**Sr2Ca2As2O (Cmm2): biaxial strain in the (100) plane required for a given band gap**

For Sr2Ca2As2O (Cmm2), which biaxial strain in the (100) plane gives a band gap of 2.730 eV within 0.004 eV? Calculations with PBE0@PBE in GPAW 26.7.0 decide. Structures: relaxed with r2SCAN before these calculations. Restriction: the setting is limited to -2, -1, 0, +1 and +2 %.

At 0 %, the first run gives 2.696 eV. The value is too low. One run does not give the direction, so a second run follows at −1 %: 2.638 eV. The last two runs, joined by a straight line, put the target near +0.6 %. Run at +1 %, the closest available: 2.717 eV. Right direction, too short. Next run at +2 %: 2.739 eV. The target 2.730 eV falls between the results for +1 % and +2 %, which are adjacent settings. Both miss the tolerance. Closest: +2 %, at 2.739 eV. A straight line between the two results crosses the target near +1.6 %.